This search covers 12 crystals that contain zinc. The goal is a bulk modulus of 50 GPa within 4 GPa, and candidates are calculated one after another using PET-OMAD-S+D3(BJ) in UPET 0.3.1.

Earlier calculations give the following values of mean nearest-neighbour distance for the candidates:

| candidate | structure | mean nearest-neighbour distance (Å) |
|---|---|---|
| Zn4SiGeSn2N8 | P1 | 1.884 |
| ZnCdSe2 | P3m1 | 2.466 |
| ZnSiAsP | P-4 | 2.301 |
| Zn2Cd2Te3Se | C2 | 2.542 |
| Zn5CdTe3Se3 | P3m1 | 2.494 |
| Mg3ZnCd4Te8 | I-4m2 | 2.710 |
| Zn4CdTe2Se3 | R3m | 2.484 |
| MgZn5S6 | Pmm2 | 2.308 |
| Zn5TeS4 | R3m | 2.321 |
| MgZn5Te6 | Pmm2 | 2.610 |
| BaSrZnMoO6 | F-43m | 2.104 |
| MgZn5Al4N8 | C2 | 1.905 |

Earlier results for crystals that contain zinc show that those with a larger mean nearest-neighbour distance mostly have a lower bulk modulus. We use this to guide the choice of the next candidate.

1. We start with BaSrZnMoO6. It gives 152 GPa.
2. To bring the value down toward the target, we try a larger mean nearest-neighbour distance. MgZn5Te6, at 2.610 Å, gives 51 GPa.

That result is within the tolerance, so this crystal is the one sought.